## Screening crystals that contain strontium for a chosen shear modulus

We search 8 crystals that contain strontium for one with a shear modulus of 73 GPa, within 2 GPa. Each candidate is calculated separately with PBEsol+D3(BJ) in SIESTA 5.4.2. Earlier calculations give the volume per atom of each candidate. They are listed below.

```
candidate          volume per atom (Å³)
SrMgO2 (P4/mmm)                  13.610
Sr3MgO4 (Pm-3m)                  15.175
SrBiSbO6 (P312)                  15.305
BaSrAgSbO6 (I-4)                 13.749
SrO (rock salt)                  16.490
SrMg3O4 (Pm-3m)                  11.720
Sr6SnPbO2 (Fm-3m)                25.622
SrF2 (fluorite)                  15.473
```

Among crystals that contain strontium, volume per atom and shear modulus mostly move in opposite directions: a larger volume per atom tends to mean a lower shear modulus. This guides our choice. First candidate: SrF2, with 38 GPa. This is too low, so we pick a crystal with a smaller volume per atom: SrMg3O4, at 11.720 Å³. It gives 93 GPa. A straight line through the last two results puts the target at a volume per atom of about 13.085 Å³. Of the remaining crystals, SrMgO2 comes nearest (13.610 Å³). It gives 80 GPa. From the last two results, a straight line gives about 14.628 Å³ for the volume per atom. We take Sr3MgO4 (15.175 Å³) and get 72 GPa. This is the crystal we wanted. We stop here.